Among 11 point defects in crystals that contain cadmium, one with a maximum gap near the Fermi level of 2.40 eV (tolerance 0.04 eV) is wanted. Candidates are calculated singly with PBE in the unnamed plane-wave code. The table lists the distance to the site's neighbours of each candidate, taken from earlier calculations.

```
candidate   crystal structure                      defect  mean distance to neighbours (Å)
MgZn2Cd2S5                R3m  Se-doped, cell of 40 atoms                             2.52
Zn2Cd3S5                   Cm  In-doped, cell of 30 atoms                             2.58
MnCd2S3                  P3m1  Se-doped, cell of 24 atoms                             2.61
CdSnPb4Te6              P-3m1  Ag-doped, cell of 36 atoms                             3.11
BeCdTeSe                 P3m1  Sb-doped, cell of 36 atoms                             2.56
V2Cd2O7                  C2/m   F-doped, cell of 33 atoms                             1.97
CdS                  wurtzite  In-doped, cell of 36 atoms                             2.56
MgZnCdO3                 P3m1  Li-doped, cell of 24 atoms                             2.21
Cd2SeS                     Pm   P-doped, cell of 32 atoms                             2.54
MgCdSn2O6                  R3  In-doped, cell of 40 atoms                             2.20
Ca2CdHgS4                P3m1  Cl-doped, cell of 32 atoms                             2.91
```

Earlier results for point defects in crystals that contain cadmium show that those with a larger distance to the site's neighbours mostly have a smaller maximum gap near the Fermi level. This guides the choice of the next candidate.

The first candidate is Cl-doped Ca2CdHgS4, with a maximum gap near the Fermi level of 0.61 eV. The value falls short. F-doped V2Cd2O7, with a smaller distance to the site's neighbours of 1.97 Å, is tried next and gives 2.40 eV. This is the crystal the search was looking for.